The aim here is to find the pressure at which WGe2 (I4/mmm) attains a mean nearest-neighbour distance of 2.6625 Å, to within 0.0007 Å. The answer comes from calculations with r2SCAN, run in GPAW. Calculations are available only at the following settings: 0, 1.5, 3 and 4.5 GPa.

The first run, at 0 GPa, gives 2.6713 Å.

It is well established that pressure usually brings the atoms closer together. As the current result was too high, the setting 1.5 GPa was the sensible next choice, and it returned 2.6666 Å.

On a linear estimate from the last two runs, the target lies near 2.8 GPa. The nearest setting on offer is 3 GPa, with a result of 2.6621 Å.

That is close enough to the target of 2.6625 Å, so the search stops after three runs.